Which share of Mg replaced by Cd gives Mg3ZnO4 (Pmmm) a band gap of 0.5 eV, within 0.2 eV? Runs with r2SCAN in VASP 6.6.1 are carried out until this is settled. Only the settings 0, 33.3, 66.7 and 100 % can be used in the calculations.

We begin at 33.3 % and obtain 1.9 eV. This is too high. Since a single run does not show in which direction to proceed, a second run is made at 0 %. It gives 3.8 eV. A straight line through the last two runs reaches the target at about 58 %. The nearest available setting is 66.7 %, which gives 0.5 eV. Since this is within the tolerance, the search is complete.